In this example, runs with r2SCAN in the unnamed code are made at different settings of pressure until the c-axis product of resistivity and mean free path of NbB2 (P6/mmm) lies within 0.008 ×10⁻¹⁶ Ω m² of 5.756 ×10⁻¹⁶ Ω m². The setting can take only the values 0, 2, 4 and 6 GPa, and each run uses one of these.

Starting at 6 GPa, the calculation gives 5.735 ×10⁻¹⁶ Ω m².

Since the first run sat at the end of the available range and fell short of the target, the remaining candidates all lie on one side. 4 GPa is taken next and yields 5.773 ×10⁻¹⁶ Ω m².

The search ends without a match. Between the neighbouring settings 4 GPa and 6 GPa the result passes the target of 5.756 ×10⁻¹⁶ Ω m², yet both results lie outside the tolerance. 4 GPa comes closest, at 5.773 ×10⁻¹⁶ Ω m². Linear interpolation puts the target at about 4.9 GPa.